Our target is a lattice parameter c of 4.202 Å for SeC2S2N2 (Pnma), within 0.009 Å, and the setting to vary is the pressure. Each run is an HSE06+D3(BJ) calculation in the unnamed code. The calculations can only be run at a fixed set of settings, however: 0, 0.5, 1 and 1.5 GPa.

The first run, at 0 GPa, gives 4.329 Å.

Because pressure usually shortens the lattice parameters, a value that is too high points towards 0.5 GPa. Running that setting yields 4.258 Å.

A straight line through the last two runs reaches the target at about 0.89 GPa. The nearest available setting is 1 GPa, which gives 4.197 Å.

That is within the tolerance, so the search stops here.